# A search among crystals that contain scandium for a crystal with a given elastic constant C11

The question is which of 11 crystals that contain scandium has an elastic constant C11 of 394.2 GPa, within 10.0 GPa. We calculate the elastic constant C11 for one candidate at a time, with PET-MAD-S 1.6 in UPET. The following table gives, for each candidate, the mean nearest-neighbour distance as found in earlier calculations.

```
candidate    structure  mean nearest-neighbour distance (Å)
Sc3AgAs2Te2      P-4m2                               2.6987
ScAg3Bi2Se6      P-3m1                               2.8589
ScIrSi3           I4mm                               2.4399
ScAlGaN3          P3m1                               2.1019
YScIn2N4          P3m1                               2.1501
Sc3AlN4         I4/mmm                               2.1327
ScCuTe2          I-42d                               2.6552
YSc2P3          P4/mmm                               2.6826
YSc2As3         P4/mmm                               2.7602
ScAuC           P6_3mc                               2.3535
LaScAlN3          P3m1                               2.2623
```

For crystals that contain scandium, earlier results indicate that the elastic constant C11 is mostly lower when the mean nearest-neighbour distance is larger. The next candidate is chosen with this in mind. For LaScAlN3, the first candidate, the elastic constant C11 is 268.9 GPa. That is too low, so a crystal with a smaller mean nearest-neighbour distance is next: ScAlGaN3, with a mean nearest-neighbour distance of 2.1019 Å. It gives 484.6 GPa. From a linear estimate through the two most recent results, the target should lie at a mean nearest-neighbour distance of about 2.1691 Å. The next candidate is YScIn2N4, with 2.1501 Å, and it gives 204.4 GPa. A straight line through the last two results puts the target at a mean nearest-neighbour distance of about 2.1175 Å. Of the remaining candidates, Sc3AlN4 (2.1327 Å) comes nearest. It gives 397.7 GPa. That meets the target of 394.2 GPa, so the search stops with this crystal.